Here, TPSS calculations in VASP 6.6.1 locate the pressure that gives Pb6TeSe2S3 (P4/mmm) a mean nearest-neighbour distance of 3.023 Å to within 0.002 Å. Runs are possible at 0, 0.5, 1 and 2 GPa only.

Starting at 0 GPa, the calculation gives 3.036 Å.

So far the result is too high, and pressure usually brings the atoms closer together. The next run therefore uses 1 GPa and yields 3.020 Å.

The runs at 0 GPa and 1 GPa enclose the target. A run at 0.5 GPa, between them, gives 3.028 Å.

No available setting meets the target of 3.023 Å. It lies between the results for the neighbouring settings 0.5 GPa and 1 GPa, neither of which comes close enough. The nearer one, 1 GPa, gives 3.020 Å, and linear interpolation places the target near 0.81 GPa.